To find the share of Se replaced by S at which CaSeO3 (Pnma) has a volume per atom of 14.630 Å³ (within 0.040 Å³), I ran a series of MACE-MPA-0 calculations with MACE. The calculations can only be done at 0, 25, 50, 75 and 100 %, not at values in between.

At 100 %, the first result is 14.286 Å³.

The first run used the setting at the very end of the range, and its result was too low, so the search continued with the settings on the only side left, beginning with 50 %. It gave 14.648 Å³.

That falls within the tolerance, so no further runs are needed.

Interpolated from the runs, exactly 14.630 Å³ corresponds to around 52.5 %.